Calculations with PBE+D3(BJ), run in VASP, are used here to find the biaxial strain in the (0001) plane that brings the mean nearest-neighbour distance of HgPbTeSe (P6_3mc) to 2.8352 Å within 0.0010 Å. Here the choice is restricted: a run can be set up at 0, +0.8, +1.6 and +2.4 %, but nowhere else.

At 0 %, the starting point, the result is 2.8133 Å. The result so far is too low, and physics points the way: stretching a crystal usually moves its atoms apart. Moving accordingly to +0.8 % gives 2.8207 Å. The last two points, joined by a straight line, suggest about +2.37 %. Taking the nearest setting, +2.4 %, the result is 2.8349 Å. This lands close enough to the target of 2.8352 Å, and the search stops there.